**Screening crystals of space group I-4 that contain oxygen by density**

The aim is to find which of 8 crystals of space group I-4 that contain oxygen has a density of 7.5 g/cm³ to within 0.2 g/cm³. Candidates are taken one at a time and calculated with r2SCAN in the unnamed code. Each candidate's mean atomic mass is already available and is shown in the table.

| candidate | mean atomic mass (u) |
|---|---|
| SrCaTiPbO6 | 47.88 |
| AgAuRe2O8 | 67.10 |
| AgPbBO4 | 55.70 |
| BaSrTiSnO6 | 48.75 |
| BeSO4 | 17.51 |
| YV2InO8 | 36.13 |
| SrZrTiPbO6 | 52.99 |
| ScPO4 | 23.32 |

Earlier results for crystals of space group I-4 that contain oxygen show that those with a higher mean atomic mass mostly also have a higher density. We used this to guide the choice of candidates.

First we calculate ScPO4 and obtain 1.8 g/cm³. The last result falls short, so we go to AgAuRe2O8, where the mean atomic mass is higher (67.10 u). The calculation gives 8.0 g/cm³. Too high, so we move to a lower mean atomic mass. The candidate AgPbBO4 has 55.70 u and gives 6.6 g/cm³. The search is stopped at this point. Taken together, the results and the search rule place the mean atomic mass of the wanted crystal between 55.70 u and 67.10 u, with 7.5 g/cm³ as the aim. No untried candidate has a mean atomic mass inside that interval. The nearest value we obtained was 8.0 g/cm³, for AgAuRe2O8.